# Screening crystals that contain phosphorus for a given band gap

This section searches 12 crystals that contain phosphorus for a band gap of 1.17 eV, with a tolerance of 0.06 eV. The band gap of each candidate is computed in turn with SIESTA 5.4.2 at the PBEsol level. Structural relaxation had been carried out beforehand with PBE. The table lists the mean atomic mass of the candidates, which is already available.

```
candidate   structure  mean atomic mass (u)
In4As2PN           Cm                  81.8
Al6SbAs3P2         Cm                  47.5
Al3InSb2P2         Cm                  62.7
Al5InAs3P3         P1                  47.3
Nb3VP4           Pmm2                  56.7
AlB4P5            R3m                  22.5
GaAlP2           P3m1                  39.7
Al3Ga2AsP4        R3m                  41.9
Al2AsP             Cm                  40.0
Al2GaInP4          Cm                  45.3
La2Be3P4        P-6m2                  47.6
Mg2SiSnP4          C2                  39.9
```

Among crystals that contain phosphorus, a higher mean atomic mass has mostly gone together with a smaller band gap in earlier results, and the choice was made accordingly. Al3Ga2AsP4 is calculated first. Its band gap is 1.40 eV. The value is above the target, and Al6SbAs3P2, with a higher mean atomic mass of 47.5 u, is tried next. It gives 1.19 eV. Since the result agrees with 1.17 eV, this crystal is the one that was looked for.